**Searching crystals of four elements for a chosen Debye temperature**

Our target is a Debye temperature of 551 K, with a tolerance of 10 K, somewhere among 9 crystals of four elements. We calculate the candidates one by one with MACE-MPA-0 in MACE 0.3.16.

We start from the volume per atom of the candidates, taken from earlier calculations and collected in the table below.

| candidate | volume per atom (Å³) |
|---|---|
| Ba3Hf2SnO9 (P-3m1) | 14.763 |
| Cd4B3SbO10 (Cm) | 12.795 |
| Al8Sb4As3P (C2) | 25.836 |
| ScInCdSe4 (P222) | 30.719 |
| Sc3AlIn2N6 (C2/m) | 11.535 |
| V2SiS2N2 (P-6m2) | 11.702 |
| TaReTe2S2 (Imm2) | 23.268 |
| Hf2NbAl3C6 (C2) | 11.318 |
| Sc2AlBiO6 (R32) | 12.677 |

For crystals of four elements, earlier results suggest that the Debye temperature is mostly lower when the volume per atom is larger. The choice of candidates follows this trend.

We start with Sc2AlBiO6, which gives 370 K. Since the value is too low, we pick Hf2NbAl3C6, whose volume per atom is smaller at 11.318 Å³. The calculation gives 547 K. This crystal therefore meets the target of 551 K, and the search is complete after two runs.